The task: find, among 14 crystals that contain silicon, a crystal whose volume per atom comes within 0.400 Å³ of 11.435 Å³. MACE 0.3.16 computes one candidate after the other with MACE-MPA-0.

The mean atomic mass of every candidate is already known, as the table below lists.

| candidate | structure | mean atomic mass (u) |
|---|---|---|
| CoMoSi4 | R-3m | 45 |
| Ni2RuSi | Heusler | 62 |
| BaZrAl4Si3Ge | Pm | 49 |
| NiIrRuSi6 | P3m1 | 58 |
| Mg2SiSnN4 | Pc | 31 |
| NbMoSi4 | Cmme | 50 |
| Nb2NiSi2 | Immm | 60 |
| CoPdSiGe | P4mm | 67 |
| SiGe2SnO8 | C2/m | 35 |
| ZrHfTi2Si4 | Pmm2 | 60 |
| NiSi | P2_13 | 43 |
| Zr4Hf3Si | Pmm2 | 116 |
| SiSn | R3m | 73 |
| PdRuSi4 | R-3m | 53 |

For crystals that contain silicon, earlier results link the two properties: where the mean atomic mass is higher, the volume per atom is mostly larger too. That pattern steers the search.

The first candidate is PdRuSi4, and its volume per atom comes out at 15.845 Å³.

That is too high, so we pick a crystal with a lower mean atomic mass: SiGe2SnO8, with 35 u. It gives 9.917 Å³.

Drawing a straight line through the latest two points, we expect the target at a mean atomic mass of about 40 u. NiSi, with 43 u, is the nearest choice and returns 11.201 Å³.

The result meets the target of 11.435 Å³, so this crystal is the answer.